Finding the biaxial strain in the (001) plane that gives Si13Ge3 (Cm) the minimum direct gap we want

To find the biaxial strain in the (001) plane at which the minimum direct gap of Si13Ge3 (Cm) comes to 0.837 eV (within 0.005 eV), I did a series of PBE calculations with VASP. The setup allows runs at -1.6, -0.8, 0, +0.8 and +1.6 %, but not at any other setting.

I started at +0.8 %, which gave 0.853 eV.
Since the value was too high and a single run gives no direction, I tried +1.6 % next and got 0.839 eV.
That was close enough, so the search ended after two runs.